### Selecting one of the crystals that contain aluminium by its band gap

The question is which of 13 crystals that contain aluminium has a band gap of 0.79 eV, within 0.07 eV. The band gap was calculated for one candidate at a time, with LDA in GPAW. The geometries used here come from an earlier relaxation with r2SCAN. The mean atomic mass is already known for all candidates:

| candidate | mean atomic mass (u) |
|---|---|
| AlIn4AsP4 (Cm) | 68.5 |
| AlInAs2 (P-3m1) | 72.9 |
| Al5GaP6 (Cm) | 32.5 |
| Al3In3As2N4 (P3m1) | 52.6 |
| Al3NiPtMo (Amm2) | 71.8 |
| MnAlSbS (R3m) | 58.9 |
| GaAl3N4 (P6_3mc) | 25.8 |
| Al6NiRh2Ru3 (Cmmm) | 60.8 |
| MgAlInTe2S2 (C2) | 69.3 |
| YAl2GaN4 (C2/m) | 33.6 |
| Al4SbAs3 (Amm2) | 56.8 |
| AlGaAg2Se4 (I-4) | 78.5 |
| AlCuSe2 (I-42d) | 62.1 |

Earlier results for crystals that contain aluminium show that those with a higher mean atomic mass mostly have a smaller band gap, and this is used to guide the choice of candidates.

For the first candidate, AlIn4AsP4, the band gap comes out as 0.54 eV.

That is too low, so the next candidate should have a lower mean atomic mass: AlCuSe2, at 62.1 u. It gave 0.82 eV.

This crystal is therefore the one that was sought.